The question is at which biaxial strain in the (0001) plane the lattice thermal conductivity at 300 K of SiO2 (P3_221) reaches 4.04 W/(m K), within 0.20 W/(m K). I answered it with PET-OMAD-S calculations in UPET. The settings available are -2, -1, 0, +1 and +2 %. No other values can be run.

Starting at 0 %, the run gives 5.40 W/(m K). Too high, but a single run doesn't show the trend. A second run at +1 % gives 4.68 W/(m K). From the last two results, a straight line hits the target at roughly +1.9 %. The nearest setting, +2 %, gives 3.97 W/(m K). That is within the tolerance, so the search stops here.